Which of 9 crystals of space group Cmmm has a minimum direct gap of 0.64 eV, within 0.10 eV? The minimum direct gap is calculated for one candidate at a time with PW91 in ABINIT 10.8.3. Structure relaxation had been done beforehand with PBE.

The table lists the known mean atomic mass of every candidate.

```json
[
  {"candidate": "HfTiO4", "mean atomic mass (u)": 48},
  {"candidate": "Sc3AlN4", "mean atomic mass (u)": 27},
  {"candidate": "NbInO4", "mean atomic mass (u)": 45},
  {"candidate": "Cs4HBr2F", "mean atomic mass (u)": 89},
  {"candidate": "AlIn3N4", "mean atomic mass (u)": 53},
  {"candidate": "HfGeO4", "mean atomic mass (u)": 53},
  {"candidate": "HfSnO4", "mean atomic mass (u)": 60},
  {"candidate": "Ta2O5", "mean atomic mass (u)": 63},
  {"candidate": "VInO4", "mean atomic mass (u)": 38}
]
```

In earlier results on crystals of space group Cmmm, the minimum direct gap was mostly larger for those with a higher mean atomic mass. This trend guides the choice.

1. We begin with Sc3AlN4. Its minimum direct gap comes out as 0.34 eV.
2. This is too low, so the next candidate has a higher mean atomic mass: NbInO4, at 45 u. It gives 1.99 eV.
3. The result lies above the target. A crystal with a lower mean atomic mass comes next, VInO4 (38 u), and gives 0.62 eV.

With this result, the crystal fits the target of 0.64 eV, and no further candidates are needed. The search took three runs.